# Screening sheets that contain selenium for a target interlayer binding energy

Target: an interlayer binding energy of 0.22 J/m², within 0.01 J/m², among 10 sheets that contain selenium. Each candidate is calculated in turn with PBE+D3(BJ) in GPAW 26.7.0. The table below lists the layer spacing of each candidate, taken from earlier calculations.

| candidate | form | layer spacing (Å) |
|---|---|---|
| TaSeS | parallel, Se over S | 6.66 |
| ScSbTeSe2 | parallel, Te over Se | 10.39 |
| BiSbSe3 | turned 180°, Se over Se | 10.50 |
| GaSbSe2S | parallel, Se over S | 9.87 |
| Ga2TeSe | parallel, Se over a hollow | 8.13 |
| MoTeSe | parallel, Se over a hollow | 6.63 |
| InSe | turned 180°, Se over In | 8.39 |
| Bi2TeSe2 | parallel, Se over Bi | 10.07 |
| Al2SeS | parallel, Se over a hollow | 8.01 |
| ZrSeS | turned 180°, S over S | 5.99 |

Earlier results for sheets that contain selenium show that those with a larger layer spacing mostly have a lower interlayer binding energy. This guides the choice of candidates. Ga2TeSe was calculated first and gives 0.30 J/m². Too high. Moving to a larger layer spacing, the next candidate is Bi2TeSe2 (10.07 Å), which gives 0.34 J/m². Against expectation, Bi2TeSe2 lands further from the target. Layer spacing alone does not decide the outcome, and the search goes on. With the result too high, the search moves to BiSbSe3, whose layer spacing is 10.50 Å, a larger value. It yields 0.22 J/m². Target of 0.22 J/m² met. This crystal is the one the search was after.